For SnO2 (rutile), we search for the thickness of a film with (100) faces that brings the electron affinity to 6.49 eV. A result within 0.02 eV counts as a match. The method is r2SCAN, and the program is VASP. The relaxation of the structures was done beforehand, with PBE. Only the following settings are possible for the runs: 4.8, 7.2, 9.7 and 12.1 Å.

The first result, at 4.8 Å, is 6.21 eV. The search started at one end of the range, and the result was too low. That leaves only the settings on one side. I chose 7.2 Å for the next run. The result was 6.35 eV. The last step helped, but it was too small. The next run is at 9.7 Å, further on. It gives 6.48 eV. This result is within the tolerance. The search took three runs in total.

Every run from the steps above appears in the table below, with the first run at the top.

| thickness (Å) | electron affinity (eV) |
|---|---|
| 4.8 | 6.21 |
| 7.2 | 6.35 |
| 9.7 | 6.48 |